We look for the share of S replaced by Se that brings the lattice parameter a of MoTeS (single layer) to 3.363 Å, to within 0.003 Å, with PBEsol calculations run in VASP 6.6.1. Calculations are limited to the settings 0, 25, 50, 75 and 100 %.

The first run, at 50 %, gives 3.346 Å. Too low. With a single point the direction is unknown, so we try 100 %, which gives 3.380 Å. A linear estimate based on the last two runs gives about 75 %. The closest setting available is 75 %, with 3.363 Å. The result is close enough to 3.363 Å, and the search ends here.